### Crystals that contain calcium with a given effective hole mass

Target: an effective hole mass of 0.96 mₑ (within 0.07 mₑ) among 10 crystals that contain calcium. Candidates are calculated one at a time with r2SCAN+D3(BJ) using GPAW. Earlier calculations provide the minimum direct gap for all candidates, as shown here.

\begin{tabular}{lr}
\hline
candidate & minimum direct gap (eV) \\
\hline
CaZn2P2 (P-3m1) & 1.5 \\
CaMg2As2 (P-3m1) & 2.4 \\
BaCaO2 (P-6m2) & 3.3 \\
CaF2 (fluorite) & 8.3 \\
CaBe2P2 (P-3m1) & 1.7 \\
CaMg2Bi2 (P-3m1) & 1.3 \\
CaCd2P2 (P-3m1) & 1.4 \\
K2CaH2Br2 (P4/mmm) & 4.0 \\
CaPbO2 (P-6m2) & 2.3 \\
SrCaO2 (P-6m2) & 3.9 \\
\hline
\end{tabular}

Within crystals that contain calcium, earlier data link a larger minimum direct gap with a larger effective hole mass in most cases. This guides the choice, and the rule is not applied beyond crystals that contain calcium.

The search begins with CaCd2P2, whose effective hole mass comes out at 0.22 mₑ. Too low: the search moves to a larger minimum direct gap, choosing BaCaO2 (3.3 eV). The result is 0.98 mₑ. This crystal is the one that was looked for. No further candidates are checked.